Using UPET 0.3.1 with PET-OMat-S, we determine the biaxial strain in the (0001) plane at which the density of Hf3Al4C6 (R-3m) comes to 7.578 g/cm³, allowing a tolerance of 0.020 g/cm³. Runs are limited to -0.75, 0, +0.75 and +1.5 %, and no intermediate settings are available.

The first run, at +1.5 %, gives 7.437 g/cm³. Physically, stretching a crystal usually lowers its density. As the value so far is too low, the next run was made with +0.75 %, which yields 7.523 g/cm³. The last two results define a straight line that meets the target at about +0.27 %. At 0 %, the nearest setting available, the value is 7.610 g/cm³. Between the neighbouring settings 0 % and +0.75 % the result passes the target of 7.578 g/cm³, but neither of them falls within the tolerance. Of the two, 0 % comes closest, with 7.610 g/cm³. Interpolating linearly, the target would be reached at about +0.28 %.